Goal: a net spin moment per atom of 2.16 μB, within 0.07 μB, among 11 films with (100) faces. Method: r2SCAN in the unnamed plane-wave code, applied to one candidate after another. The geometries come from an earlier relaxation with PBEsol. The density of states near the Fermi level of every candidate is known from earlier calculations. Here they are.

| candidate | crystal structure | film | DOS within 0.2 eV of the Fermi level (states/eV per atom) |
|---|---|---|---|
| FeP(100) | Pnma | 5.1 Å | 0.757 |
| ThFe2SiC(100) | Cmcm | 7.7 Å | 0.634 |
| Sr2HfRuO6(100) | I4/m | 11.2 Å | 0.154 |
| Sr2FeClO3(100) | P4/nmm | 9.7 Å | 0.119 |
| AlCoRh2(100) | – | 8 Å, Al at the surface | 0.710 |
| YMnSi(100) | P4/nmm | 9.7 Å | 0.633 |
| Mn2Fe2Co(100) | C2/m | 11.5 Å | 0.799 |
| Fe2Ni(100) | C2/m | 6.1 Å | 0.773 |
| YMn2GeC(100) | Cmcm | 7.4 Å | 0.495 |
| Mn2Ni3Pd(100) | – | 8 Å, Mn at the surface | 0.688 |
| Mn5Fe3Ru2B10(100) | – | 7 Å, Ru at the surface | 0.395 |

We know something from earlier results. In films with (100) faces, the net spin moment per atom is mostly larger when the density of states near the Fermi level is higher. The search uses this. First candidate: ThFe2SiC(100), with a net spin moment per atom of 0.39 μB. We are below the target. We pick a crystal with a higher density of states near the Fermi level. That is Mn2Fe2Co(100), with 0.799 states/eV per atom, and it gives 2.38 μB. The linear estimate from the last two results is a density of states near the Fermi level of about 0.781 states/eV per atom. Among the remaining candidates, Fe2Ni(100) is nearest, with 0.773 states/eV per atom. The result is 2.14 μB. This is the crystal we wanted. No further candidates are needed.